Question: which of 11 crystals of space group R3m reaches a minimum direct gap of 0.566 eV, within 0.100 eV? Candidates are taken one by one and calculated with r2SCAN+D3(BJ) in VASP 6.6.1.

The table below collects the volume per atom for every candidate, as found in earlier calculations.

```
candidate    volume per atom (Å³)
SeCO                       22.672
Bi4Te3O3                   24.189
MoH3F3                      8.230
AlGa3Sb4                   28.593
InAlSb2                    31.777
CdPbTe2                    38.261
CdSnS2                     27.472
MoS2                       17.809
AlBPN                      11.337
In5As2P3                   26.436
Al4In3As3P4                23.342
```

For crystals of space group R3m, earlier results suggest that volume per atom and minimum direct gap move in opposite directions: a larger volume per atom usually means a smaller minimum direct gap. This is how the candidates are chosen. Candidate 1 is MoS2. The calculation gives 1.812 eV. That is above the target, so the next candidate has a larger volume per atom: In5As2P3, at 26.436 Å³. It gives 0.582 eV. That matches the target 0.566 eV within the tolerance, and the search ends after two runs.